Goal: find the pressure at which the Fermi velocity of NiRuSi2 (P4/mmm) reaches 5.233 ×10⁵ m/s, within 0.006 ×10⁵ m/s. Calculations with r2SCAN in VASP. Runs are possible only at 0, 1.5, 3 and 6 GPa.

Run 1: 0 GPa, result 5.199 ×10⁵ m/s. Too low on the first run, which already used an extreme setting. The search can only continue on the opposite side. 3 GPa gives 5.260 ×10⁵ m/s.

The last two runs put the target at about 1.7 GPa on a straight line. The closest setting, 1.5 GPa, gives 5.230 ×10⁵ m/s. Done: 5.230 ×10⁵ m/s at 1.5 GPa. Three runs in all.